Tuning the mean nearest-neighbour distance of Si3N4 (I-43d) through the share of Si replaced by Ge

Using MACE-MPA-0 in MACE 0.3.16, we search for the share of Si replaced by Ge at which the mean nearest-neighbour distance of Si3N4 (I-43d) equals 1.7843 Å to within 0.0060 Å. The only settings at which we can run the calculation are 0, 16.7, 66.7, 83.3 and 100 %.

At 100 %, the first calculation gives a value of 1.8723 Å. A value that is too high at an end of the range tells us which way to go, since settings exist on one side only. The next step is 66.7 %, and this run gives 1.7882 Å. The result therefore lies close enough to the target of 1.7843 Å, and we stop after two runs.